### The biaxial strain in the (001) plane at which TaAlO4 (C2/c) reaches the band gap I was after

For TaAlO4 (C2/c), I searched for the biaxial strain in the (001) plane that sets its band gap to 3.27 eV, within 0.01 eV, using PBEsol in GPAW 26.7.0. I could only run the calculations at 0, +0.75, +1.5 and +2.25 %, so the answer has to come from those settings.

At 0 %, the result is 3.21 eV.

Because I had started at an extreme setting and fallen short, there was only one direction left to go. I moved to +1.5 % and obtained 3.34 eV.

Fitting a straight line to the last two runs points to about +0.69 %. The nearest setting, +0.75 %, gives 3.27 eV.

That result lies within the tolerance, so three runs were all it took.